The biaxial strain in the (10-10) plane at which MgZnSeS (R3m) reaches the wanted strain normal to the plane

We looked for the biaxial strain in the (10-10) plane that brings the strain normal to the plane of MgZnSeS (R3m) to 1.833 %, with a tolerance of 0.200 %, using PBEsol in VASP. Our choice was restricted to the settings we could actually run, which were -2, -1, +1 and +2 %.

The run at -1 % comes out at 0.954 %.

So far the value is too low. We know that a crystal that is stretched in a plane usually gets thinner across it, so the next step was -2 %, which gave 1.939 %.

The result at -2 %, 1.939 %, is within the tolerance, so -2 % is our answer. The search took two runs.